Among 11 crystals of space group Fm-3m that contain bismuth, one is sought whose elastic constant C11 equals 34 GPa within 8 GPa. Each candidate is calculated in turn with PET-OMat-S in UPET.

The following table summarizes the mean nearest-neighbour distance of the candidates, as obtained in earlier calculations.

```
candidate  mean nearest-neighbour distance (Å)
Li3Bi                                   2.9115
SrSnBi2O6                               2.3664
Cs2NaBiF6                               2.4998
Sr2RuBiO6                               2.1935
In3Bi                                   3.3620
Sr2GaBiO6                               2.1812
Ca6PbBiN2                               2.6644
Sr2MnBiO6                               2.1700
Ca6SnBiN2                               2.6572
Na3Bi                                   3.3395
Ca6BiSbN2                               2.6508
```

The choice is guided by earlier results for crystals of space group Fm-3m that contain bismuth, in which a larger mean nearest-neighbour distance was mostly accompanied by a lower elastic constant C11.

Starting with Cs2NaBiF6, the search obtains an elastic constant C11 of 50 GPa. This is too high, so the next candidate should have a larger mean nearest-neighbour distance: Ca6BiSbN2, with 2.6508 Å. It gives 116 GPa. Here the rule of thumb fails: Ca6BiSbN2 moves the result away from the target. The mean nearest-neighbour distance alone cannot predict the outcome, so the search proceeds. Because the last result is too high, the search moves to a crystal with a larger mean nearest-neighbour distance, namely Li3Bi (2.9115 Å). The result is 36 GPa. Since this result is within the tolerance of the target value, the search among the candidates is complete.